We asked at which pressure the density of WMoS4 (Pmma) reaches 6.49 g/cm³, to within 0.02 g/cm³, and answered this with PBE+D3(BJ) calculations in the unnamed plane-wave code. Only the settings 0, 1, 2, 3 and 4 GPa are accessible in these calculations.

We started at 2 GPa, which gives 6.72 g/cm³.

Our value is too high. We know that pressure raises the density, so the next setting to try is 0 GPa, and it yields 6.50 g/cm³. This value is close enough to the target of 6.49 g/cm³, and no further runs are needed.